For WMoSi4 (C2/m), we seek the thickness of a film with (100) faces at which the density of states near the Fermi level comes to 0.42 states/eV per atom within 0.04 states/eV per atom, using PBE calculations in ABINIT. Calculations are available only at 3.9, 7.9, 11.8 and 15.7 Å, so the answer must be chosen from these settings.

The first run, at 7.9 Å, gives 0.55 states/eV per atom. With the value above the target and no slope available from one run, a second run is made at 15.7 Å, giving 0.31 states/eV per atom. Since the runs at 7.9 Å and 15.7 Å bracket the target, 11.8 Å is tried next and gives 0.43 states/eV per atom. The result is within the tolerance, which ends the search after three runs.